Calculations with PBE in the unnamed plane-wave code determine the isotropic strain at which the volume per atom of ZnF2 (rutile) comes to 13.10 Å³, within 0.06 Å³. The available settings are limited to 0, +0.6, +1.2, +1.8, +2.4 and +3 %.

At 0 %, the first result is 12.20 Å³. So far the value was too low. The next setting, +1.2 %, lies on the side indicated by the fact that a stretched lattice has more volume per atom. Its result was 12.64 Å³. A straight line through the last two runs reaches the target at about +2.45 %. The nearest available setting, +2.4 %, gives 13.10 Å³. The target of 13.10 Å³ is met within the tolerance, and the search is complete.